We look for a band gap of 5.5 eV, within 0.3 eV, among 13 crystals of 5 elements. One crystal is calculated at a time. The method is G0W0@PBE, and the program is VASP. The crystal structures were relaxed with PBE before these calculations. For every candidate, the mean atomic mass is already available. The list follows.

```
candidate    structure  mean atomic mass (u)
AlGaIn2AsP3       Pmm2                 61.77
ScAlGaInN4          Pm                 39.06
YScAlInO6           R3                 37.17
ZrTiSi2N4O2         P1                 28.33
NaZrTiBiO6          Cm                 46.71
ZnCdSiGeO6          R3                 37.45
NaBe2BO3F2         R32                 15.31
KBe2BO3F2          R32                 17.10
SrMgTaAlO6       F-43m                 41.59
BaTiSnPbO6       F-43m                 60.71
ZrAlAg2BO6         R3m                 40.07
NaLiZrMoO6          R3                 31.31
MgZnSiGeO6          R3                 28.64
```

Earlier results for crystals of 5 elements show a trend. Those with a higher mean atomic mass mostly have a smaller band gap. This trend guides the choice of candidates.

Candidate one is NaBe2BO3F2. Its calculated band gap is 8.8 eV. The value is too high. The next crystal, YScAlInO6, has a higher mean atomic mass of 37.17 u. The result is 5.3 eV. The search ends with YScAlInO6, at 5.3 eV. It took two runs.